# Locating a crystal with a set minimum optical phonon frequency among crystals with the Heusler structure that contain ruthenium

Calculations with PBEsol in the unnamed plane-wave code are made for one candidate at a time to find which of 9 crystals with the Heusler structure that contain ruthenium has a minimum optical phonon frequency of 146.34 cm⁻¹ to within 2.00 cm⁻¹. Table of volumes per atom for all candidates, taken from earlier calculations:

```
candidate  volume per atom (Å³)
Ti2AlRu                  14.877
AlCu2Ru                  12.546
LiIn2Ru                  16.587
VRuGe2                   13.932
FeRu2Pb                  15.205
VFeRu2                   12.895
FeRu2Si                  12.426
AlRu2Mo                  13.874
LiSc2Ru                  16.819
```

For crystals with the Heusler structure that contain ruthenium, earlier results link a larger volume per atom to a mostly lower minimum optical phonon frequency. The next candidate is chosen on that basis. The first candidate is FeRu2Pb. Its minimum optical phonon frequency comes out as 162.72 cm⁻¹. The result is too high. LiIn2Ru, with a larger volume per atom (16.587 Å³), follows and gives 147.10 cm⁻¹. The search ends here with this crystal. Total: two runs.